## A target in-plane stress for Li2ZrF6 (P-31m) and the biaxial strain in the (0001) plane that yields it

Which biaxial strain in the (0001) plane gives Li2ZrF6 (P-31m) an in-plane stress of −0.502 GPa? A result within 0.100 GPa counts as a hit. Runs are made with PBEsol in Quantum ESPRESSO 7.5. Only a fixed set of settings is available. These are -1, -0.5, +0.5 and +1 %.

At +1 %, the first run gives 0.906 GPa.

So far the result is too high. Since more stretching needs more tensile stress, we move to +0.5 %. The result is 0.453 GPa.

The last two runs give a linear estimate of about −0.55 %. The nearest available setting is −0.5 %. There we get −0.518 GPa.

This value is close enough to the target. No further runs are needed.